For BeO (P4_2/mnm), we search for the strain along [100] under uniaxial stress that gives a volume per atom of 7.11 Å³, with a tolerance of 0.01 Å³. The calculations use MACE-MPA-0+D3(BJ) in MACE. Calculations are limited to this set: 0, +1.5, +3 and +4.5 %.

At 0 %, our first calculation gives 7.06 Å³. We know that stretching a crystal usually gives it more volume. With the current value too low, that points towards +1.5 %, and the run there gives 7.11 Å³. This value is close enough to the target, and we stop after two runs.